One candidate at a time, the volume per atom of 10 crystals that contain phosphorus is calculated with r2SCAN+D4 in the unnamed plane-wave code until one comes to 27.317 Å³ within 0.500 Å³.

Listed below is the mean atomic mass of each candidate, known beforehand.

```
candidate           mean atomic mass (u)
Li4PH (I4_1/a)                      10.0
Ga2In2Sb3P (R3m)                    95.7
GaBPN (P-6m2)                       31.4
Al4AsP3 (Amm2)                      34.5
Ba2Sr2P2O (I4/mmm)                  75.4
AlGa2AsP2 (P3m1)                    50.5
Al3GaAs2P2 (P-1)                    45.3
Cd2PCl (R3m)                        72.8
AlGa4InP6 (R3)                      50.5
Al6SbAs3P2 (Cm)                     47.5
```

Earlier results for crystals that contain phosphorus show that those with a higher mean atomic mass mostly have a larger volume per atom, which guides the choice.

1. First comes Ba2Sr2P2O. Its volume per atom is 28.290 Å³.
2. Above target. Next is Cd2PCl, whose mean atomic mass is lower, at 72.8 u. It returns 27.517 Å³.

Close enough to 27.317 Å³, so this crystal is the one looked for.